Biaxial strain in the (001) plane required for a target density in Sr2HfTiO6 (I4/m)

Calculations with CHGNet 0.3.0 in the chgnet package were used to find the biaxial strain in the (001) plane at which the density of Sr2HfTiO6 (I4/m) came to 6.36 g/cm³, to within 0.01 g/cm³. Runs were available for -1.5, -1, -0.5 and 0 %, and only for these.

The run at 0 % came first and yielded 6.31 g/cm³.

−1 % was run next and gave 6.39 g/cm³. It lay on the side indicated by physics, since stretching a crystal usually lowers its density and the value so far had been too low.

A linear estimate from the last two runs put the target at about −0.63 %. The run was made at −0.5 %, the closest setting available, and gave 6.36 g/cm³.

The search ended here, since the result was within the tolerance.